The question considered here is the biaxial strain in the (001) plane at which WMoN2 (Pnnm) attains a mean nearest-neighbour distance of 2.1732 Å, with a tolerance of 0.0020 Å. Calculations with PET-OMat-S, carried out in UPET, are used to answer it. Calculations are available only at -1.6, -0.8, 0, +0.8 and +1.6 %.

Starting at 0 %, the calculation gives 2.1864 Å. The value obtained so far is too high. Since stretching a crystal usually moves its atoms apart, the next setting is -1.6 %, which gives 2.1685 Å.

The target lies between the results at -1.6 % and 0 %, so the next run is made at -0.8 %, between the two. It gives 2.1767 Å. Although 2.1732 Å lies between the results for -1.6 % and -0.8 %, which are adjacent among the available settings, both results lie outside the tolerance. The best available setting is therefore -0.8 %, with 2.1767 Å. Linear interpolation between the two gives approximately -1.14 % as the point where the target would be met.